Target: volume per atom of Sb2Te3 (R-3m) equal to 31.4 Å³ ± 0.2 Å³, varying the pressure. Method: PBE+D3(BJ), run in the unnamed plane-wave code. Calculations are available only at the following settings: 0, 1.5, 3, 4.5 and 6 GPa.

At 4.5 GPa the calculation yields 29.0 Å³.

It is known that pressure lowers the volume per atom. With the present value too low, the next run uses 3 GPa and gives 29.7 Å³.

From the last two runs a linear estimate gives about -0.6 GPa, so the next run is at 0 GPa, the nearest setting to it. It returns 31.5 Å³.

The result lies within the tolerance, so the search ends here.